### Search for the biaxial strain in the (0001) plane that gives ScZnGaO4 (R3m) the wanted band gap

For ScZnGaO4 (R3m), the biaxial strain in the (0001) plane was sought at which the calculated band gap equals 2.567 eV within 0.006 eV. All runs used MS-PBEl in VASP. Only the settings -0.75, 0, +0.75 and +1.5 % were accessible in the calculations.

Starting at +1.5 %, the calculation yields 2.636 eV.

The first run was made at one end of the available range, and its result was too high. Only settings on one side of it therefore remain, and the next run uses 0 %, which gives 2.571 eV. Since this is within the tolerance, no further runs are needed, and the search is complete after two runs.